This study searches for the share of Te replaced by S that brings the volume per atom of PdTe2 (Pa-3) to 24.933 Å³, to within 0.400 Å³, using PBE calculations in VASP 6.6.1. Runs can be performed at 0, 37.5, 62.5, 75 and 100 %, and at no settings in between.

The first run, at 62.5 %, gives 20.498 Å³. The first value lies below the target, but with only one point the direction is unclear. A second run at 0 % gives 24.913 Å³. This is within the tolerance of the target, so the search ends here.